We search 11 crystals of four elements for a crystal with a formation energy of −2.98 eV/atom, accepting deviations up to 0.10 eV/atom. Each candidate is calculated separately with LDA in the unnamed plane-wave code. Values of the volume per atom from earlier calculations are available for all candidates and are listed below.

\begin{tabular}{lrr}
\hline
candidate & structure & volume per atom (Å³) \\
\hline
YBiTeO2 & I4mm & 18.64 \\
MgIn2SiO6 & I4/m & 9.73 \\
Ga2Cu2Se3S & P3m1 & 19.62 \\
Ga4B2Sb3P3 & P1 & 19.60 \\
Al6As3P2N & Cm & 19.02 \\
CaTi2PbO6 & P4/mmm & 11.36 \\
Zn8Te2Se3S3 & P3m1 & 21.70 \\
MgNbAl2O6 & R32 & 9.09 \\
NiPt2IrSi2 & R-3m & 14.46 \\
ZrSiGe2Te8 & C2/m & 28.11 \\
Ga2Au2Se3S & P3m1 & 22.22 \\
\hline
\end{tabular}

For crystals of four elements, earlier results indicate that a larger volume per atom mostly comes with a higher formation energy, so the next candidate is picked accordingly.

1. We begin with Al6As3P2N, and the calculation gives −0.56 eV/atom.
2. Because the last result is too high, we move to MgNbAl2O6, whose volume per atom of 9.09 Å³ is smaller. The calculation yields −2.97 eV/atom.

This crystal thus meets the target within the tolerance, which concludes the search after two runs.